Finding a wanted minimum direct gap among crystals that contain potassium

The task is to find, among 12 crystals that contain potassium, a crystal with a minimum direct gap of 3.649 eV, within 0.200 eV. Each candidate is calculated in turn with PBEsol in SIESTA.

Here is the formation energy of each candidate, as found in earlier calculations.

| candidate | formation energy (eV/atom) |
|---|---|
| KNaGeF6 (F-43m) | −2.779 |
| KH2N (I-4) | −0.511 |
| KZr2AlO6 (Amm2) | −2.983 |
| KCu3S2 (C2/m) | −0.535 |
| KNbO3 (R3m) | −2.718 |
| K2PdF6 (Fm-3m) | −2.253 |
| RbKMg2F6 (P4/mmm) | −3.429 |
| KLiI2O8 (R-3m) | −0.471 |
| CsKSn2Br6 (P4/mmm) | −1.426 |
| KCl (CsCl type) | −2.131 |
| K2PdF4 (P4/mmm) | −2.296 |
| KNbO3 (Amm2) | −2.718 |

We let earlier results for crystals that contain potassium guide the choice. In those, the ones with a higher formation energy mostly have a smaller minimum direct gap.

Our first calculation is for K2PdF4, and it gives a minimum direct gap of 1.334 eV. We need to go up, so we try a lower formation energy: RbKMg2F6 at −3.429 eV/atom, which gives 7.345 eV. That is too high, so the next candidate should have a higher formation energy: KNbO3 (Amm2), with −2.718 eV/atom. It gives 2.543 eV. Drawing a straight line through the two latest results suggests a formation energy of about −2.882 eV/atom. The closest remaining candidate is KZr2AlO6 (−2.983 eV/atom), which gives 3.593 eV. That matches the target of 3.649 eV, so this is the crystal we were looking for, found after four runs.